The pressure at which ZnGa2Ni (P-3m1) reaches the wanted density

The question was at which pressure the density of ZnGa2Ni (P-3m1) reaches 7.378 g/cm³, to within 0.020 g/cm³. I've tried to answer it with PBEsol calculations in the unnamed plane-wave code. The set-up only allows runs at 0, 2, 4 and 6 GPa, so I can't check any intermediate values.

To begin with I did a run at 0 GPa and got 7.075 g/cm³.

So far the value had come out too low. As pressure raises the density, the sensible next step was 4 GPa, and that run gave 7.370 g/cm³. That falls within the tolerance, so no further runs were needed.